This part of the data set looks for a crystal among 12 carbon interstitials in crystals that contain nitrogen whose defect formation energy is 4.55 eV, to within 0.20 eV. Candidates are calculated one after the other with PBE in the unnamed plane-wave code.

Values of the maximum shift of a host atom for all candidates, taken from earlier calculations, appear in the following table.

| candidate | crystal structure | defect | max. shift of a host atom (Å) |
|---|---|---|---|
| Zr8CN7 | C2/m | C interstitial, cell of 33 atoms | 0.63 |
| Nb2CN | Imm2 | C interstitial, cell of 33 atoms | 0.16 |
| RuWN2 | P3m1 | C interstitial, cell of 33 atoms | 0.52 |
| Hf2CN | C2/m | C interstitial, cell of 33 atoms | 1.34 |
| TaMoN2 | P-3m1 | C interstitial, cell of 33 atoms | 0.61 |
| Ta4Co2N | Fd-3m | C interstitial, cell of 29 atoms | 0.09 |
| Nb5C2N3 | Cm | C interstitial, cell of 31 atoms | 0.15 |
| TaWMoN3 | R3 | C interstitial, cell of 25 atoms | 0.67 |
| ZrHfCN | Pmn2_1 | C interstitial, cell of 33 atoms | 0.35 |
| Nb3CN2 | Amm2 | C interstitial, cell of 31 atoms | 0.18 |
| Ti3WCN | Imm2 | C interstitial, cell of 31 atoms | 0.09 |
| ZrHf3N4 | Imm2 | C interstitial, cell of 41 atoms | 1.51 |

In earlier results for carbon interstitials in crystals that contain nitrogen, a higher defect formation energy mostly appears together with a larger maximum shift of a host atom, and the search used this relation to decide which candidates to calculate.

The first candidate is the C interstitial in TaMoN2, which gives 3.84 eV.

Since the value lies below the target, the search moves to a larger maximum shift of a host atom and takes the C interstitial in TaWMoN3 (0.67 Å), which yields 3.72 eV.

The result for the C interstitial in TaWMoN3 moved away from the target, against the rule of thumb, which shows that the maximum shift of a host atom is not all that matters. The search continues from here. To bring the value up, the search turns to the C interstitial in Hf2CN, which has a larger maximum shift of a host atom of 1.34 Å. Its result is 4.60 eV.

With this the search ended, since this crystal meets the target of 4.55 eV, after three runs in total.